For BaSrTi2O6 (Fm-3m), we look for the pressure at which the density equals 5.535 g/cm³ within 0.010 g/cm³. Each run uses PBE in VASP. The setting must come from the list 0, 2.5, 5 and 7.5 GPa, as these are the only values at which a run is possible.

At 0 GPa, the starting point, the calculation yields 5.449 g/cm³. So far the value is too low. Given that pressure raises the density, the search turns to 2.5 GPa, where the calculation yields 5.529 g/cm³. This lies within the tolerance, and the search ends after two runs.